## Following the surface energy of V (bcc) as the thickness of a film with (111) faces changes, up to the target value

For V (bcc), where does the surface energy hit 3.553 J/m², to within 0.020 J/m², as we vary the thickness of a film with (111) faces? We find out with r2SCAN+D3(BJ) in the unnamed code. Now, runs can be done at 3.4, 7.7, 12 and 16.2 Å, but not at any other setting.

The first run is at 16.2 Å, and it comes out at 3.598 J/m².

The first run lay at the limit of the available settings, and its value is too high. Of the settings left, 12 Å is taken next. The result is 3.597 J/m².

That moved the right way but not far enough, so we go further, to 7.7 Å, and get 3.539 J/m².

That is close enough, and with three runs made the search is finished.